Using UPET 0.3.1 at the PET-OMAD-S level, we calculate the linear thermal expansion coefficient at 300 K of 12 crystals of two elements one at a time until a value of 10.16 ×10⁻⁶/K, within 0.30 ×10⁻⁶/K, is found. For each candidate, the shear modulus is already available from earlier calculations and is reported below.

| candidate | structure | shear modulus (GPa) |
|---|---|---|
| MnFe | P4/mmm | 155 |
| MgPt | WC type | 26 |
| Al3Pt2 | P-3m1 | 77 |
| Ga2S3 | Cc | 25 |
| GaRh | CsCl type | 62 |
| PbBr2 | Pnma | 6 |
| CdAu3 | Cu3Au type | 19 |
| AuPd3 | Cu3Au type | 40 |
| ZrAu2 | I4/mmm | 39 |
| RhIr | P4/mmm | 217 |
| CuRh | P4/mmm | 72 |
| HfAl3 | Cu3Au type | 46 |

Among crystals of two elements, previous calculations show that a higher shear modulus generally accompanies a smaller linear thermal expansion coefficient at 300 K. The selection is informed by this correlation.

1. The search starts with AuPd3, yielding 11.32 ×10⁻⁶/K.
2. Since the result lies above the target, the next candidate should have a higher shear modulus. The choice is HfAl3 (46 GPa), giving 14.32 ×10⁻⁶/K.
3. The result for HfAl3 moved away from the target, contrary to the rule of thumb, indicating that the shear modulus alone does not determine the outcome. The search therefore continues. Since the result lies above the target, the next candidate should have a higher shear modulus. The choice is Al3Pt2 (77 GPa), giving 10.26 ×10⁻⁶/K.

This crystal thus satisfies the target, and the search ends after three runs in total.